**Finding the biaxial strain in the (0001) plane at which KNbO3 (R3m) reaches the wanted band gap**

At what biaxial strain in the (0001) plane does KNbO3 (R3m) reach a band gap of 3.945 eV, to within 0.007 eV? I run HSE06@PBE calculations in GPAW 26.7.0 to answer that. The geometries are those relaxed with PBEsol, a separate step with another method. Keep in mind that the setup allows -2.25, -1.5, -0.75 and 0 % and nothing else.

The first run, at 0 %, gives 3.996 eV. The first run was made at an extreme of the available settings, and the value obtained was too high. Only the settings on one side therefore remain, and -0.75 % is taken next. It gives 3.950 eV. This meets the target 3.945 eV within the tolerance, so no further runs are needed.